**Targeting a given shear modulus within crystals that contain aluminium**

The search covers 10 crystals that contain aluminium, looking for a shear modulus of 54 GPa with a tolerance of 2 GPa. Each candidate is calculated separately with PBE in the unnamed code. The following table collects the volume per atom of each candidate from earlier calculations.

```
candidate             volume per atom (Å³)
ScAlAg2O4 (P-3m1)                     12.7
Al2Co (I4/mmm)                        12.9
AlGaInN3 (Cm)                         12.7
AlGaAsP (I2_12_12_1)                  22.2
ScAlGa6O12 (P1)                       11.1
Ti2AlN3 (P6_3mc)                      11.7
LaAl3O6 (R3)                          10.3
YScAlN3 (Cc)                          13.9
AlIn3As2P2 (R3m)                      26.4
AlIn7As2P6 (C2)                       26.4
```

For crystals that contain aluminium, earlier results link a larger volume per atom with a lower shear modulus in most cases, which indicates where to look next.

First, LaAl3O6 is calculated, giving a shear modulus of 96 GPa. The next candidate, AlGaAsP, has a larger volume per atom of 22.2 Å³, chosen because the last result was too high. Its result is 44 GPa. Since the result falls short of the target, the next choice is Al2Co, whose volume per atom of 12.9 Å³ is smaller. It yields 63 GPa. Since the result exceeds the target, the next choice is YScAlN3, whose volume per atom of 13.9 Å³ is larger. It yields 53 GPa. This is the crystal that matches 54 GPa, found after four runs.